## Among crystals that contain aluminium: a crystal with a target band gap

Here, 12 crystals that contain aluminium are candidates. One of them should have a band gap of 2.22 eV, within 0.10 eV. The candidates are calculated one by one with TASK, using GPAW 26.7.0. Relaxation of the structures was done beforehand, with PBE. The table below gives the known mean atomic mass of every candidate.

```
candidate                  mean atomic mass (u)
AlCuS2 (I-42d)                            38.66
AlP (zinc blende)                         28.98
CsAlO2 (Fd-3m)                            47.97
LaAlO3 (cubic perovskite)                 42.78
AlCuSe2 (I-42d)                           62.12
GaAlP2 (R3m)                              39.66
GaAl3N4 (P3m1)                            25.84
Al3Sb2As (P3m1)                           66.56
AlAs (zinc blende)                        50.95
Al2S3 (R-3c)                              30.03
AlN (zinc blende)                         20.49
AlSb (zinc blende)                        74.37
```

It has been found for crystals that contain aluminium that, where the mean atomic mass is higher, the band gap is mostly smaller. This guides the search.

First, LaAlO3 is calculated. The result is 4.83 eV.

The result is too high. A higher mean atomic mass is therefore sought. AlSb is chosen (74.37 u), and it gives 2.20 eV.

This is the crystal that was looked for, and the search ends.